Using VASP with PBEsol, we vary the share of Ga replaced by Al for InGaZnO4 (R3m) until its band gap comes to 1.652 eV, within 0.040 eV. Runs are possible only at 0, 33.3, 66.7 and 100 %, so the answer is limited to these settings.

At 0 %, the first result is 1.149 eV. Run one was made at the edge of the available settings. Its value was too low, which leaves settings on one side only. Setting 66.7 % comes next and gives 1.571 eV. The last step went the right way but not far enough, so we continue to 100 %. It gives 1.778 eV. Neither 66.7 % nor 100 % meets the tolerance, although the target of 1.652 eV lies between their results and the two settings are neighbours. The closest result is 1.571 eV, from 66.7 %. Drawing a straight line between both results gives about 80 % for the target.